The aim is the biaxial strain in the (001) plane that brings the density of Cu3Au (Cu3Au type) to 12.362 g/cm³, within 0.010 g/cm³. Calculations with PBEsol in the unnamed code answer this. The accessible settings are limited to 0, +1.2, +2.4 and +3.6 %.

The calculation at +2.4 % comes first and gives 12.427 g/cm³.

As stretching a crystal usually lowers its density and the result so far is too high, the search moves to +3.6 %, giving 12.367 g/cm³. This is within tolerance of the target, and the search ends.